### Screening the mean nearest-neighbour distance of crystals of three elements

Which of 11 crystals of three elements reaches a mean nearest-neighbour distance of 2.418 Å, to within 0.020 Å? Candidates are calculated in turn with PBEsol in VASP.

The search can draw on the mean atomic mass, which is known for every candidate:

| candidate | structure | mean atomic mass (u) |
|---|---|---|
| Ga2SbP3 | P3m1 | 59.02 |
| MgSiAs2 | I-42d | 50.56 |
| K2PtBr6 | Fm-3m | 83.63 |
| Zn4TeS3 | Cm | 60.66 |
| GePb6C | Pm | 165.98 |
| Ag3SBr | R3 | 87.11 |
| Mg3SeO6 | R-3 | 24.79 |
| SrAlP | P4/nmm | 48.53 |
| HfAu2Sn | Heusler | 172.78 |
| GaBSb2 | R3m | 81.01 |
| CoReB | Pnma | 85.32 |

Within crystals of three elements, those with a higher mean atomic mass have mostly shown a larger mean nearest-neighbour distance in earlier results, and the selection follows this rule. The search opens with HfAu2Sn, at 2.926 Å. The next candidate, Ag3SBr, has a lower mean atomic mass of 87.11 u, chosen because the last result was too high. Its result is 2.548 Å. A linear estimate from the last two results places the target near a mean atomic mass of 57.65 u. The closest remaining candidate is Ga2SbP3 (59.02 u), which yields 2.417 Å. This is the crystal that matches 2.418 Å, found after three runs.